The goal is a crystal with a band gap of 1.47 eV, within 0.08 eV, from a pool of 8 films that contain aluminium. Calculations with PBE, run in the unnamed code, check the candidates one by one.

From earlier calculations, the mean nearest-neighbour distance of each candidate is already known:

| candidate | crystal structure | film | mean nearest-neighbour distance (Å) |
|---|---|---|---|
| Al4Ni3(001) | C2/m | 9.1 Å | 2.40 |
| Zr2Al(101) | I4/mcm | 8.5 Å | 2.82 |
| Al6Ni2Cu4Pt3(001) | – | 13 Å, Ni at the surface | 2.48 |
| AlGaInBSb4(010) | Cm | 4.3 Å | 2.45 |
| Al5CoCu(001) | – | 13 Å, Cu at the surface | 2.49 |
| AlAgSe2(110) | I-42d | 4.3 Å | 2.41 |
| GaAlN2(11-20) | P3m1 | 7.9 Å | 1.87 |
| Sc2AlN3(110) | I4/mmm | 8.8 Å | 2.08 |

A pattern from earlier results for films that contain aluminium helps here: those whose mean nearest-neighbour distance is larger mostly have a band gap that is smaller.

1. First up is Al6Ni2Cu4Pt3(001), which gives 0.00 eV.
2. The result lies below the target. We move to a crystal with a smaller mean nearest-neighbour distance, Sc2AlN3(110) (2.08 Å), and get 0.78 eV.
3. The result is too low. Aiming higher, we pick a candidate with a smaller mean nearest-neighbour distance, namely GaAlN2(11-20) with 1.87 Å, and obtain 2.04 eV.

Across three runs, the results and the guiding rule narrowed the likely mean nearest-neighbour distance of the wanted crystal to between 1.87 Å and 2.08 Å. Yet the list of untried candidates holds none in that range. The search therefore closes with GaAlN2(11-20) as the closest result, at 2.04 eV.